The bulk modulus of 15 crystals that contain thorium is calculated one candidate at a time, with PBEsol in the unnamed code, until one comes within 7.0 GPa of 124.2 GPa.

For each candidate, the mean nearest-neighbour distance has been determined in earlier calculations:

```
candidate   structure  mean nearest-neighbour distance (Å)
Th2SiGeO8       I-4m2                               1.8122
ThSi        NiAs type                               3.0107
ThRu3B2        P6/mmm                               2.3367
Th3YN4          Pm-3m                               2.5358
ThVB4            Cmmm                               2.0179
ThB2C            R-3m                               1.7713
ThCu2Si2       P4/nmm                               2.5228
ThSi2        I4_1/amd                               2.6224
ThIn4C4          I4/m                               2.2701
ThNCl          P4/nmm                               2.5966
Th3Sc      Cu3Au type                               3.4501
ThMoB4           Cmmm                               2.0465
ThBiTe         P4/nmm                               3.2119
ThRbCuS3         Cmcm                               2.5636
ThSe        rock salt                               2.9364
```

The choice was guided by a trend found in earlier results for crystals that contain thorium: where the mean nearest-neighbour distance is larger, the bulk modulus is mostly lower.

The search begins with Th2SiGeO8, which gives 170.3 GPa.

To lower the result, a candidate with a larger mean nearest-neighbour distance is selected: ThMoB4 (2.0465 Å), giving 235.2 GPa.

For ThMoB4, the value departs from the target against the expected trend. This shows that other factors besides the mean nearest-neighbour distance play a part. The search continues. To lower the result, a candidate with a larger mean nearest-neighbour distance is selected: ThSe (2.9364 Å), giving 113.2 GPa.

To raise the result, a candidate with a smaller mean nearest-neighbour distance is selected: ThSi2 (2.6224 Å), giving 116.2 GPa.

Since the result is too low, ThRbCuS3 is chosen next for its smaller mean nearest-neighbour distance of 2.5636 Å. Its calculated value is 34.5 GPa.

Contrary to the rule of thumb, ThRbCuS3 gives a value further from the target. The mean nearest-neighbour distance is therefore not the sole factor, and the search goes on. To raise the result, a candidate with a smaller mean nearest-neighbour distance is selected: ThIn4C4 (2.2701 Å), giving 126.7 GPa.

ThIn4C4 yields 126.7 GPa, which satisfies the target of 124.2 GPa, and the search ends after six runs.